### How the strain along [100] under uniaxial stress sets the volume per atom of CaMnBi2 (I4/mmm)

Calculations with PBEsol, run in VASP 6.6.1, are used to find the strain along [100] under uniaxial stress that brings the volume per atom of CaMnBi2 (I4/mmm) to 26.26 Å³, allowing 0.03 Å³ either way. The choice is limited, as the calculations can be carried out only at 0, +1.5, +3 and +4.5 %.

Starting at 0 %, we obtain 26.07 Å³.

So far the value is too low. Since stretching a crystal usually gives it more volume, the next setting to try is +1.5 %, which gives 26.20 Å³.

We are heading the right way but have not gone far enough, so +3 % comes next. It gives 26.34 Å³.

No available setting hits the target. The neighbouring settings +1.5 % and +3 % bracket 26.26 Å³, yet both miss it by more than the tolerance allows. The nearest result comes from +1.5 %, with 26.20 Å³. Interpolating linearly between them puts the target at roughly +2.1 %.